### Which of the sheets that contain sulfur reaches a target effective hole mass

Which of 15 sheets that contain sulfur has an effective hole mass of 0.77 mₑ, within 0.10 mₑ? We calculate the effective hole mass candidate by candidate with PBE+D3(BJ) in GPAW. The following table gives the band gap of the candidates, as obtained in earlier calculations.

| candidate | form | band gap (eV) |
|---|---|---|
| ZrHfTiS6 | single layer | 0.68 |
| Mo2Se3S | single layer | 1.55 |
| GaIn5Se5S | single layer | 1.67 |
| GeSn3Se4S4 | single layer | 0.58 |
| Cu2WS4 | 2 layers | 1.52 |
| ZrHfS4 | 2 layers | 1.03 |
| WMoS4 | single layer | 1.78 |
| ZrHf2Se4S2 | 2 layers | 0.50 |
| Ga4SeS3 | 3 layers | 1.53 |
| HfTiS4 | 2 layers | 0.31 |
| W2MoTeS5 | 2 layers | 1.02 |
| AlInS3 | 2 layers | 1.15 |
| Hf4TiS10 | single layer | 0.65 |
| In8Se5S3 | single layer | 1.75 |
| Hf2SnSe3S3 | single layer | 0.43 |

Earlier results indicate that, among sheets that contain sulfur, the effective hole mass is mostly larger when the band gap is larger. We let this guide the search.

We begin with HfTiS4 and find 0.21 mₑ.

Since the result is too low, we go to a larger band gap: Hf2SnSe3S3, at 0.43 eV, gives 0.23 mₑ.

Too low. Next comes GeSn3Se4S4, with a larger band gap of 0.58 eV. We obtain 0.36 mₑ.

Drawing a straight line through the last two results, we expect the target at a band gap of about 1.05 eV. The nearest candidate left is ZrHfS4 (1.03 eV), which yields 0.26 mₑ.

The result for ZrHfS4 moves away from the target, against the rule of thumb. The band gap is not all that counts. We continue the search. Since the result is too low, we go to a larger band gap: AlInS3, at 1.15 eV, gives 0.51 mₑ.

The result lies below the target. We move to a larger band gap and choose Cu2WS4 (1.52 eV), which yields 0.76 mₑ.

This crystal is the one the search looks for, and the search ends after six runs.